The question here concerns AlGa7N8 (P3m1): what biaxial strain in the (0001) plane brings its band gap to 1.946 eV, give or take 0.010 eV? Calculations with PBEsol+D3(BJ), carried out in GPAW, provide the answer. The structures used here were not relaxed with the same method but had been relaxed beforehand with PBEsol. For this question we are restricted to runs at -2, -1, 0, +1 and +2 %.

The search opens with a run at 0 %, and the result is 2.166 eV.
Because the value exceeds the target and one point alone does not reveal the trend, we add a run at +2 %, which yields 1.953 eV.
With this result inside the tolerance, the search stops, having taken two runs in total.